Question: which of 17 germanium vacancies in crystals that contain germanium reaches a defect formation energy of 3.28 eV, within 0.40 eV? I answer it one calculation at a time, with PBE in VASP 6.6.1.

Earlier calculations give the outward shift of the neighbours of each candidate:

| candidate | crystal structure | defect | mean outward shift of neighbours (Å) |
|---|---|---|---|
| MgGeSeS | R3m | Ge vacancy, cell of 27 atoms | 0.067 |
| Ge3N4 | P31c | Ge vacancy (site 2 of 2), cell of 27 atoms | 0.047 |
| Si7Ge3 | R3m | Ge vacancy (site 3 of 3), cell of 29 atoms | -0.350 |
| TiGeO4 | Cmmm | Ge vacancy, cell of 23 atoms | 0.209 |
| Si5Ge | P3m1 | Ge vacancy, cell of 23 atoms | -0.142 |
| HfGeO4 | I4_1/a | Ge vacancy, cell of 23 atoms | 0.180 |
| Si2GeN4 | P2_1/m | Ge vacancy, cell of 27 atoms | 0.090 |
| SiGeO4 | P2_12_12 | Ge vacancy, cell of 23 atoms | 0.067 |
| LaAlGe | I4_1md | Ge vacancy, cell of 29 atoms | -0.254 |
| Si2Ge3Sn | Imm2 | Ge vacancy (next to 2 Ge and 2 Sn), cell of 29 atoms | -0.374 |
| ZnCdGe2O6 | R3 | Ge vacancy (site 1 of 2), cell of 39 atoms | 0.368 |
| Li2GeTeO6 | R3 | Ge vacancy, cell of 39 atoms | 0.139 |
| Zr3Ge3N8 | C2 | Ge vacancy (site 2 of 2), cell of 27 atoms | 0.234 |
| Ru4Si3Ge | R3 | Ge vacancy, cell of 31 atoms | -0.068 |
| Co4Si3Ge | R3 | Ge vacancy, cell of 31 atoms | -0.051 |
| SiGeSn2 | R3m | Ge vacancy, cell of 27 atoms | -0.507 |
| Si4Ge6SnPb | Pm | Ge vacancy (site 6 of 6), cell of 23 atoms | -0.276 |

My choice follows earlier results for germanium vacancies in crystals that contain germanium, in which the defect formation energy is mostly higher where the outward shift of the neighbours is larger. First candidate: the Ge vacancy in Li2GeTeO6. Result: 10.52 eV. Too high. Moving to a smaller outward shift of the neighbours, the next choice is the Ge vacancy in Si4Ge6SnPb (-0.276 Å), which yields 2.08 eV. A linear estimate gives an outward shift of the neighbours of about -0.217 Å. Among the remaining candidates, the Ge vacancy in LaAlGe is closest with -0.254 Å. It gives 2.05 eV. Against expectation, the Ge vacancy in LaAlGe ends up further from the target. Other things besides the outward shift of the neighbours matter. I carry on. Since the result is too low, the search turns to the Ge vacancy in Si5Ge, whose outward shift of the neighbours is larger at -0.142 Å. Its result is 3.24 eV. That is the crystal sought. I needed four runs to find it.